## Setting the biaxial strain in the (110) plane to obtain a given density for ZnTe (zinc blende)

To find where the density of ZnTe (zinc blende) equals 5.82 g/cm³ within 0.01 g/cm³, we vary the biaxial strain in the (110) plane and calculate each setting with bond-order in LAMMPS 22 Jul 2025. We compute this quantity only at 0, +0.5, +1 and +1.5 %.

Starting at +1.5 %, we obtain a value of 5.76 g/cm³.

So far the value is too low. The known trend that stretching a crystal usually lowers its density points toward +0.5 %, and the run there produces 5.82 g/cm³.

This run satisfies the tolerance and completes the search.